# Dependence of the lattice parameter a of MgAu (CsCl type) on share of Au replaced by Ag

The share of Au replaced by Ag required for MgAu (CsCl type) to have a lattice parameter a of 3.271 Å, within a tolerance of 0.002 Å, is found through a series of r2SCAN calculations in VASP. Calculations are available only at the settings 0, 25, 50, 75 and 100 %.

A first calculation at 0 % yields 3.266 Å. The value from the first run, made at the end of the available range, is too low. The search accordingly moves to the settings that remain on one side, beginning with 50 %, which gives 3.278 Å. A linear estimate from the last two results places the target near 21 %. The closest setting available, 25 %, yields 3.270 Å. With the result inside the tolerance, the search is complete after three runs.